Which of 8 crystals of space group R3m that contain phosphorus has a band gap of 2.1 eV, within 0.1 eV? The band gap is calculated for one candidate at a time with HISS in the unnamed code. Before these calculations, the crystal structures had been relaxed with r2SCAN. The mean atomic mass of each candidate is already known and is listed below.

| candidate | mean atomic mass (u) |
|---|---|
| Ga3In2As2P3 | 68.2 |
| Ga4In3P7 | 60.0 |
| Al3GaInP5 | 42.0 |
| Al7As6P | 47.8 |
| In2B3As2P3 | 50.5 |
| In7As6P | 91.7 |
| Ga7As6P | 69.2 |
| Al3In2As2P3 | 55.3 |

Earlier results for crystals of space group R3m that contain phosphorus show that those with a higher mean atomic mass mostly have a smaller band gap. This guides the choice of the next candidate.

Al3In2As2P3 is calculated first, and its band gap is 1.8 eV. The value is too low, so the search turns to a lower mean atomic mass: In2B3As2P3, at 50.5 u, gives 0.0 eV. With In2B3As2P3 the value moved away from the target, contrary to the rule of thumb. The mean atomic mass evidently does not decide everything, and the search goes on. Since the value is too low, the next crystal should have a lower mean atomic mass. The choice is Al3GaInP5, at 42.0 u, and it yields 2.1 eV. The result for Al3GaInP5, 2.1 eV, meets the target, and the search ends there after three runs.